Which biaxial strain in the (11-20) plane brings the band gap of Ga3InP4 (R3m) to 1.457 eV? We accept results within 0.020 eV. Each run is done with VASP 6.6.1 at the r2SCAN+rVV10 level. Structure relaxation was done separately, with PBEsol. The list of possible settings is fixed: 0, +0.8, +1.6 and +2.4 %. Runs at other settings are not possible.

At +1.6 %, the first calculation gives 1.254 eV. The value is below the target. To find the direction, a second run is made at 0 %. The result is 1.453 eV. The result falls within the tolerance. The search is done, with two runs in total.